At which pressure does the density of SiO2 (P3_221) come to 2.786 g/cm³, give or take 0.010 g/cm³? We answer this with BKS runs in LAMMPS 22 Jul 2025. The available settings are limited to 0, 1.5, 3 and 4.5 GPa, and the answer must be sought among these.

The first run, at 0 GPa, gives 2.615 g/cm³. With the value too low and knowing that pressure raises the density, we step over to 1.5 GPa. That run gives 2.704 g/cm³. From a straight line through the two latest results, the target should be near 2.9 GPa. At 3 GPa, the closest option, the result is 2.783 g/cm³. That is within the tolerance, so the search stops here after three runs.